We look for the biaxial strain in the (0001) plane at which the mean nearest-neighbour distance of BN (P6_3/mmc) reaches 1.433 Å, within 0.002 Å, using GFN1-xTB in tblite 0.8.0. The available settings are -1, 0, +1 and +2 %, and runs are limited to these.

Starting at 0 %, the calculation yields 1.446 Å.

The value so far is too high. Since stretching a crystal usually moves its atoms apart, the next run uses -1 %, which gives 1.432 Å. That is close enough to the target of 1.433 Å, and the search stops here.